Control of mean nearest-neighbour distance in YScO3 (R-3c) by pressure

In this example, runs with PBEsol in Quantum ESPRESSO are made at different settings of pressure until the mean nearest-neighbour distance of YScO3 (R-3c) lies within 0.001 Å of 2.080 Å. Calculations are available only at the following settings: 0, 1.5, 3, 4.5 and 6 GPa.

The first run, at 0 GPa, gives 2.091 Å.

So far the value is too high. It is known that pressure usually brings the atoms closer together. The search therefore moves to 3 GPa, with the result 2.079 Å. This meets the target of 2.080 Å within the tolerance. The search is complete.